To find which of 14 crystals that contain arsenic has a minimum direct gap of 0.381 eV within 0.080 eV, I calculated the candidates one by one using PySCF 2.15.1 at the HSE06 level. Before these calculations, I relaxed the crystal structures with PBEsol. The following table gives the known mean atomic mass for every candidate.

| candidate | structure | mean atomic mass (u) |
|---|---|---|
| In4As3P | P-4m2 | 89 |
| B4Sb3As | I-42m | 60 |
| Al2InAs3 | I-4m2 | 66 |
| ScAlAs2 | P-4m2 | 55 |
| Al4As3P | P-4m2 | 45 |
| Al4SbAs3 | P3m1 | 57 |
| B4SbAs3 | P-43m | 49 |
| Al3SbAs2 | P3m1 | 59 |
| Al4As3P | Amm2 | 45 |
| Al2AsP | Pmn2_1 | 40 |
| In4SbAsP2 | P-4m2 | 90 |
| Ga4As3P | P-4m2 | 67 |
| Al3As2P | P3m1 | 44 |
| Al4Sb2AsP | P3m1 | 57 |

In earlier results for crystals that contain arsenic, those with a higher mean atomic mass mostly had a smaller minimum direct gap. I relied on this when choosing the next candidate. A first calculation for B4Sb3As gave 1.410 eV. To bring the value down, I chose In4As3P, whose mean atomic mass is higher at 89 u. Its result was 0.431 eV. This crystal is the one that was sought, and the search ended after two runs.